Which of 14 crystals that contain tungsten comes to a density of states near the Fermi level of 0.752 states/eV per atom, within 0.020 states/eV per atom? Calculations with WC in SIESTA 5.4.2, made one candidate at a time, answer this.

The table below lists the mean nearest-neighbour distance of each candidate, taken from earlier calculations.

| candidate | structure | mean nearest-neighbour distance (Å) |
|---|---|---|
| HfRu2W | Pmmm | 2.7247 |
| NbCrW2C4 | Pmm2 | 2.1405 |
| NbCo6W | P-6m2 | 2.4611 |
| ZrWN2 | P-6m2 | 2.1088 |
| HfNi2W | Pmmm | 2.6237 |
| WN | WC type | 2.1918 |
| Ta3Al5W2 | P4/mmm | 2.7749 |
| ReWO6 | P4/mmm | 1.8831 |
| AgW2 | Fmmm | 2.7055 |
| Ta3W2C5 | C2/m | 2.1738 |
| HfNbW2C4 | Pmm2 | 2.1955 |
| NbWMo2 | P2/m | 2.7437 |
| WMoN | P2/m | 2.1457 |
| TiWN | P3m1 | 2.0832 |

For crystals that contain tungsten, earlier results indicate that the density of states near the Fermi level is mostly higher where the mean nearest-neighbour distance is larger. I chose the candidates accordingly.

I began with ReWO6, which gave 0.161 states/eV per atom. With the result too low, a larger mean nearest-neighbour distance was called for, and HfNi2W (2.6237 Å) came next, giving 0.962 states/eV per atom. From the last two results, a linear estimate pointed to a mean nearest-neighbour distance of about 2.4295 Å. Among the remaining candidates, NbCo6W was closest, with 2.4611 Å, and its result was 0.959 states/eV per atom. This is too high, so I turned to a crystal with a smaller mean nearest-neighbour distance: HfNbW2C4, whose mean nearest-neighbour distance is 2.1955 Å. It gave 0.623 states/eV per atom. I found no crystal that meets the target of 0.752 states/eV per atom. Judging by the values obtained and by the rule used to choose candidates, the sought crystal would have a mean nearest-neighbour distance from 2.1955 Å to 2.4611 Å. None of the candidates not yet computed lies in this interval. Of those computed, HfNbW2C4 came closest, with 0.623 states/eV per atom.